My goal was a mean nearest-neighbour distance of 2.1392 Å for Ba2LaNbO6 (C2/m), within 0.0010 Å, by adjusting the biaxial strain in the (100) plane. I did the calculations in UPET 0.3.1 at the PET-OMAD-S+D3(BJ) level. Any run I do has to be at one of -3, -2, -1 and 0 %, as no other settings are possible.

The first calculation was at 0 %. It came out at 2.1537 Å.

The last result was too high, and since stretching a crystal usually moves its atoms apart, −2 % was the sensible next setting. That run gave 2.1392 Å. This meets the target of 2.1392 Å within the tolerance, and I ended the search after two runs.